The question to be answered is which of 9 crystals of space group P4/mmm has a density of states at the Fermi level of 0.41 states/eV per atom, within 0.01 states/eV per atom. The density of states at the Fermi level is calculated for one candidate at a time with LDA in Quantum ESPRESSO. Below, each candidate is listed together with its known mean atomic mass.

```
candidate  mean atomic mass (u)
La2AlFeO6                    46
Al2CuRu                      55
Y6GaPbC2                     83
CsIn4Se3                    104
CsCu4Se3                     78
BaSrTa2O6                    68
Y6InPbC2                     88
La2MnAlO6                    46
Y6AlPbC2                     79
```

For crystals of space group P4/mmm, earlier results indicate that the density of states at the Fermi level is mostly higher where the mean atomic mass is higher. This trend is used in choosing the next candidate. The first candidate chosen is Al2CuRu. Its density of states at the Fermi level is calculated as 0.31 states/eV per atom. As the result is too low, Y6InPbC2 is taken next, its mean atomic mass of 88 u being higher. The calculation gives 0.33 states/eV per atom. Since the result falls short of the target, the next candidate should have a higher mean atomic mass. CsIn4Se3 is chosen (104 u), and 0.40 states/eV per atom is obtained. Since the target of 0.41 states/eV per atom is met within the tolerance, this crystal is taken as the answer.